## Searching crystals of two elements for a chosen electronic permittivity

This search goes through 11 crystals of two elements, calculating one electronic permittivity at a time with PBEsol in VASP 6.6.1, until one comes within 0.200 of 4.301.

Earlier calculations give the band gap for every candidate, as shown in the following table.

```
candidate	band gap (eV)
CaO2 (I4/mmm)	2.9
LiO (P-62m)	1.9
BeF2 (P6_222)	8.1
Na2Te (antifluorite)	2.0
NaBr (rock salt)	4.1
MgCl2 (Pnnm)	4.8
ZnS (NiAs type)	0.3
CO2 (P4_32_12)	6.5
Ta2O5 (I4/mmm)	1.6
BeTe (zinc blende)	1.8
SrC2 (P-1)	1.6
```

The choice of candidate is guided by earlier results for crystals of two elements, in which a larger band gap mostly came with a lower electronic permittivity.

The first candidate is MgCl2, with an electronic permittivity of 3.096. That is too low. Moving to a smaller band gap, we take CaO2, whose band gap is 2.9 eV. Its result is 3.496. The value falls short of the target, so we go to a smaller band gap. For Na2Te (band gap 2.0 eV), the result is 4.375. That is close enough to 4.301, and the search among the crystals is complete.